Exercise: screening films with (001) faces by electron affinity

The task is to find, among 11 films with (001) faces, one whose electron affinity is 4.0 eV to within 0.1 eV. Each candidate is calculated in turn with PBE in GPAW 26.7.0.

From earlier calculations we already know the band gap of every candidate. These values are collected in the following table.

| candidate | crystal structure | film | band gap (eV) |
|---|---|---|---|
| ZnS2(001) | Pa-3 | 12.0 Å | 1.4 |
| MgGeO3(001) | C2/m | 11.9 Å | 2.4 |
| CsRb2Cl3(001) | – | 11 Å, Rb at the surface | 4.4 |
| GaAs(001) | Pa-3 | 10.6 Å | 0.6 |
| SnS2(001) | Fd-3m | 10.5 Å | 0.9 |
| MgO(001) | rock salt | 17.0 Å | 3.6 |
| Rb3B3H8F4(001) | – | 10 Å, F at the surface | 5.2 |
| Ge(001) | diamond | 4.3 Å, H-capped | 2.0 |
| Sn(001) | diamond | 6.6 Å, H-capped | 1.0 |
| GeSnO4(001) | P2_1/c | 7.5 Å | 0.8 |
| SiGe2(001) | Cmcm | 6.6 Å, H-capped | 0.8 |

Among films with (001) faces, a larger band gap mostly goes with a smaller electron affinity, according to earlier results. This helps us choose the next candidate.

A calculation for SnS2(001) comes first and yields 5.1 eV.

The result is above the target. The next candidate should have a larger band gap, so we take Ge(001) (2.0 eV) and obtain 3.4 eV.

The linear estimate from the last two results is a band gap of about 1.6 eV. We take ZnS2(001), whose band gap of 1.4 eV is nearest, and obtain 3.8 eV.

A straight line through the last two results puts the target at a band gap of about 1.1 eV. Of the remaining crystals, Sn(001) comes nearest (1.0 eV), and it gives 4.1 eV.

The result fits the target of 4.0 eV, so this is the crystal we wanted. In all, the search took four runs.